## A screen of crystals that contain yttrium for a chosen bulk modulus

To find which of 10 crystals that contain yttrium reaches a bulk modulus of 82 GPa within 6 GPa, the candidates are calculated in turn with PET-OMAD-S in UPET 0.3.1. The table below lists the formation energy of each candidate, taken from earlier calculations.

| candidate | formation energy (eV/atom) |
|---|---|
| Y5AuTe4 (I4/m) | −1.283 |
| Y3Si2Br (P-3m1) | −0.984 |
| Y2Sc4AlGaN8 (Cmmm) | −1.572 |
| YAgSb2 (P4/nmm) | −0.681 |
| YScN2 (P2/m) | −1.931 |
| Y2Sc3AlN6 (Cm) | −1.755 |
| YZrN2 (R-3m) | −1.964 |
| Y3InN4 (I4/mmm) | −1.351 |
| YTi2S4I (P4/mmm) | −1.361 |
| YTe (zinc blende) | −0.892 |

For crystals that contain yttrium, earlier results indicate that the bulk modulus is mostly lower where the formation energy is higher. The search uses this to decide which candidate to try.

The first candidate is YZrN2, with a calculated bulk modulus of 191 GPa. Because the value is too high, the search turns to YTe, which has a higher formation energy (−0.892 eV/atom). The calculation gives 39 GPa. The last two results, joined by a straight line, meet the target at a formation energy of about −1.195 eV/atom. Of the remaining crystals, Y5AuTe4 (−1.283 eV/atom) is closest. It gives 61 GPa. From the last two points, a straight line predicts a formation energy of roughly −1.656 eV/atom. The nearest remaining crystal is Y2Sc4AlGaN8, with −1.572 eV/atom. It yields 190 GPa. By a straight line through the two latest results, the target lies near a formation energy of −1.330 eV/atom. So next is Y3InN4, at −1.351 eV/atom: 156 GPa. The search over five runs did not find the crystal it was looking for. Based on the guiding rule and the values obtained, its formation energy should lie between −1.351 eV/atom and −1.283 eV/atom. No untried candidate falls in this window. The value closest to the aim was 61 GPa, for Y5AuTe4.